In this part we want to find which of 11 films with (101) faces has a minimum direct gap of 1.5 eV, within 0.1 eV. The minimum direct gap is calculated for one candidate at a time with PBEsol in the unnamed code. From earlier calculations we already know the mean nearest-neighbour distance for every candidate. These values are shown here:

| candidate | crystal structure | film | mean nearest-neighbour distance (Å) |
|---|---|---|---|
| Ba3Lu2O6(101) | I4/mmm | 12.6 Å | 2.234 |
| Ge3S2O4(101) | – | 7 Å, S at the surface | 1.948 |
| NaMgAs(101) | P4/nmm | 11.2 Å | 2.745 |
| Bi2TeO2(101) | I4/mmm | 3.8 Å | 2.307 |
| SrCu2S2(101) | I4/mmm | 10.7 Å | 2.425 |
| Sr3Al2O6(101) | I4/mmm | 3.7 Å | 1.988 |
| HfO2(101) | P4_2/nmc | 8.8 Å | 2.065 |
| BeO(101) | P4_2/mnm | 4.6 Å | 1.522 |
| LiCuS(101) | P4_2/mmc | 6.4 Å | 2.307 |
| GeO2(101) | rutile | 4.8 Å | 1.747 |
| TeO2(101) | P4_12_12 | 8.1 Å | 1.906 |

To pick candidates, we used a trend from earlier results for films with (101) faces. There, a larger mean nearest-neighbour distance mostly comes with a smaller minimum direct gap.

For SrCu2S2(101), our first candidate, we get a minimum direct gap of 0.7 eV. This is too low, so next we tried a crystal with a smaller mean nearest-neighbour distance: Ba3Lu2O6(101), whose mean nearest-neighbour distance is 2.234 Å. It gives 2.7 eV. The result is too high. Bi2TeO2(101), with a mean nearest-neighbour distance of 2.307 Å, is a candidate with a larger mean nearest-neighbour distance, and it gives 1.4 eV. That is close enough, so this is the one.